We look for the pressure that gives WSnSe4 (P2/m) a density of 7.556 g/cm³, within 0.030 g/cm³. Each run is a rev-vdW-DF2 calculation in CP2K 2026.2. Runs were possible at a fixed set of settings only. These were 0, 1, 2 and 4 GPa.

The first run is at 0 GPa. It gives 6.931 g/cm³. The search tries 1 GPa next and gets 7.133 g/cm³. The reason for this choice is simple. The value was too low, and pressure raises the density. Draw a straight line through the last two points. It reaches the target near 3.1 GPa. At 4 GPa, the nearest option, the result is 7.572 g/cm³. This is close enough to the target of 7.556 g/cm³. The search stops after three runs.